**Determination of the biaxial strain in the (0001) plane at which HfSe2 (CdI2 type) attains a prescribed strain normal to the plane**

Runs at different values of the biaxial strain in the (0001) plane were performed with PBE+D3(BJ) in GPAW in order to bring the strain normal to the plane of HfSe2 (CdI2 type) to -1.3 %, within 0.1 %. Runs are possible at -3, -1.5, +1.5 and +3 % only, and no other settings were considered.

A first run at +1.5 % gives -0.6 %. It is known that a crystal that is stretched in a plane usually gets thinner across it. With the value so far too high, +3 % was therefore calculated next, giving -1.3 %. This result meets the target within the tolerance. The search was accordingly concluded, two runs having been made in all.